**Screening crystals of the Cu3Au type for a crystal with a given maximum zone-centre phonon frequency without LO shift**

The aim is to find which of 12 crystals of the Cu3Au type has a maximum zone-centre phonon frequency without LO shift of 298.47 cm⁻¹ within 7.00 cm⁻¹. Calculations with MACE-MPA-0 in MACE treat the candidates one after the other. Earlier calculations provide the mean nearest-neighbour distance of each candidate, listed in the following table.

| candidate | mean nearest-neighbour distance (Å) |
|---|---|
| Ti3Cu | 2.8043 |
| YNi3 | 2.7380 |
| FePd3 | 2.7562 |
| FeNi3 | 2.5084 |
| Cs3Sr | 5.1402 |
| NiAg3 | 2.8447 |
| Ti3Ag | 2.8927 |
| FePt3 | 2.7655 |
| LaPb3 | 3.5057 |
| Fe3Pt | 2.6450 |
| TaAg3 | 2.9500 |
| Ni3Si | 2.4789 |

The choice of candidates follows a trend seen in earlier results for crystals of the Cu3Au type. In these, a larger mean nearest-neighbour distance usually comes with a lower maximum zone-centre phonon frequency without LO shift.

The first candidate is Ti3Cu, whose maximum zone-centre phonon frequency without LO shift comes out at 226.46 cm⁻¹. The value falls short of the target. We therefore choose Ni3Si, whose mean nearest-neighbour distance is smaller at 2.4789 Å, and obtain 299.83 cm⁻¹. This makes it the crystal sought, and the search stops here.